At which share of Al replaced by In does the lattice parameter b of Al2AsP (Cm) reach 12.85 Å, within 0.05 Å? Calculations with PBE in GPAW 26.7.0 answer this. Only the settings 0, 16.7, 50, 83.3 and 100 % are available for runs.

At 0 %, the first run yields 11.93 Å. The first run used a setting at one end of the available range, and its result was too low. Only settings on one side of it remain, so the next run uses 16.7 %, which gives 12.07 Å. The value moved toward the target without reaching it. Going further, to 83.3 %, gives 12.68 Å. Moving on in the same direction, the next run at 100 % gives 12.86 Å. This is close enough to the target to fall within the tolerance, and the search finishes with four runs.

All runs from the preceding steps appear in the table below, kept in the order in which they were made.

```
share replaced (%)  b (Å)
0                   11.93
16.7                12.07
83.3                12.68
100                 12.86
```